Which of 9 films that contain indium has an ionisation energy of 4.60 eV, within 0.04 eV? We calculate the ionisation energy with RPBE in GPAW, one candidate at a time. PBEsol provides the relaxed crystal structures that these calculations start from.

For each candidate, the band gap is already known from earlier calculations:

<table>
<tr><th>candidate</th><th>crystal structure</th><th>film</th><th>band gap (eV)</th></tr>
<tr><td>InAs(10-10)</td><td>wurtzite</td><td>11.2 Å</td><td>0.8</td></tr>
<tr><td>AlInAsP(010)</td><td>Cc</td><td>4.1 Å</td><td>2.0</td></tr>
<tr><td>AlIn2P3(010)</td><td>Imm2</td><td>18.2 Å</td><td>1.3</td></tr>
<tr><td>InAlN2(110)</td><td>P4/mmm</td><td>8.8 Å</td><td>0.6</td></tr>
<tr><td>Al5Ga3In2N10(11-20)</td><td>–</td><td>8 Å, In at the surface</td><td>1.4</td></tr>
<tr><td>AlInCu2O4(010)</td><td>C2/m</td><td>4.6 Å</td><td>0.4</td></tr>
<tr><td>In2SbP(11-20)</td><td>R3m</td><td>8.8 Å</td><td>1.1</td></tr>
<tr><td>GaInN2(010)</td><td>Cm</td><td>6.7 Å</td><td>1.0</td></tr>
<tr><td>GaInAsN(11-20)</td><td>P3m1</td><td>5.4 Å</td><td>0.3</td></tr>
</table>

The choice follows a trend from earlier results for films that contain indium: those with a larger band gap mostly have a higher ionisation energy.

1. A first calculation for GaInN2(010) yields 5.37 eV.
2. Too high, so we pick a crystal with a smaller band gap, namely GaInAsN(11-20) at 0.3 eV. It yields 4.63 eV.

This crystal is therefore the one the search looks for.